### Search over the pressure for a desired lattice parameter a of SiO2 (P6_3/mmc)

For SiO2 (P6_3/mmc), the aim is a lattice parameter a of 5.320 Å within 0.004 Å. The pressure is varied, and each setting is calculated with PBE in SIESTA. Only the settings 0, 2, 4 and 6 GPa were available for the runs.

The initial setting is 6 GPa, and it gives 5.248 Å. With the value too low, the choice of the next setting follows from the fact that pressure usually shortens the lattice parameters. Accordingly, 4 GPa is tried next, and it yields 5.271 Å.

From a straight line through the latest two values, the target falls at roughly −0.3 GPa. Running the nearest setting, 0 GPa, gives 5.321 Å. The result is close enough to the target of 5.320 Å, and the search stops after three runs.